# The band gap of crystals of space group Cmc2_1: finding a suitable crystal

In this exercise, the band gap of 14 crystals of space group Cmc2_1 is calculated candidate by candidate with LDA in CP2K, until one is found at 1.2 eV within 0.1 eV.

The mean nearest-neighbour distance of each candidate is known from earlier calculations and is listed in the following table.

```
candidate  mean nearest-neighbour distance (Å)
YAl2N3                                   1.928
In2S3                                    2.469
Al2O3                                    1.711
GaInTe3                                  2.665
Si5Sn                                    2.361
ZrGeTe4                                  2.729
GeSnTe4                                  2.790
GaInSeS2                                 2.345
MgZn2O3                                  1.956
Si5Ge                                    2.332
Cd3TeS2                                  2.562
ZrTe2                                    2.862
GaInS3                                   2.319
Ti2N2O                                   1.827
```

The choice is guided by a tendency seen in earlier results for crystals of space group Cmc2_1: a larger mean nearest-neighbour distance mostly goes with a smaller band gap.

For Si5Sn, the first candidate, the band gap is found to be 0.3 eV. This is too low, so a crystal with a smaller mean nearest-neighbour distance is taken next: MgZn2O3, with a mean nearest-neighbour distance of 1.956 Å. It gives 1.4 eV. Since the value is too high, the next candidate should have a larger mean nearest-neighbour distance. We choose GaInS3 (2.319 Å), which gives 1.5 eV. For GaInS3, the value moved away from the target rather than toward it. The mean nearest-neighbour distance is therefore not the only factor, and the search goes on. As the result is too high, we proceed to GaInSeS2, whose mean nearest-neighbour distance of 2.345 Å is larger. The calculation gives 1.2 eV. The value is within the tolerance of the target, and this crystal is the one sought.